Target bulk modulus within crystals of space group R-3m

Among 12 crystals of space group R-3m, one with a bulk modulus of 170.50 GPa within 8.00 GPa is sought. PET-MAD-S 1.6 calculations in UPET 0.3.1, one candidate at a time. Below are the mean nearest-neighbour distances of all candidates, as calculated earlier.

```
candidate,mean nearest-neighbour distance (Å)
Zr2HfAl2N5,2.1375
Ba2AuClO2,2.4178
Ge4SeS3,2.7281
Al4GaN5,2.0294
YScIn2N4,2.3180
Zr4VC5,2.2914
Nb5C2N3,2.2054
Zr2Mo2C3N,2.2157
MgPbS2,2.7400
TaV2B6,1.9334
Tl4C3,2.3231
Zr3Si3N8,1.8926
```

For crystals of space group R-3m, earlier results link a larger mean nearest-neighbour distance mostly to a lower bulk modulus. The choice of candidates follows this.

1. Al4GaN5 first. Its bulk modulus comes out as 242.32 GPa.
2. The result is too high, which points to a larger mean nearest-neighbour distance. The next candidate is therefore Nb5C2N3, with a mean nearest-neighbour distance of 2.2054 Å, and it gives 263.68 GPa.
3. Against the rule of thumb, the result for Nb5C2N3 moved away from the target. Mean nearest-neighbour distance alone does not decide it. Search continues. Since the result is too high, Ba2AuClO2 is chosen next for its larger mean nearest-neighbour distance (2.4178 Å). Its calculation yields 43.54 GPa.
4. Linear estimate for mean nearest-neighbour distance: about 2.2953 Å. Next Zr4VC5, the nearest remaining at 2.2914 Å: 217.02 GPa.
5. By a straight line through the last two results, the target lies near a mean nearest-neighbour distance of 2.3253 Å. Tl4C3, at 2.3231 Å, comes nearest and gives 68.77 GPa.
6. Since the target is undershot, the next candidate is YScIn2N4, whose mean nearest-neighbour distance is smaller at 2.3180 Å, and it returns 175.57 GPa.

Close enough to 170.50 GPa, so this is the crystal sought.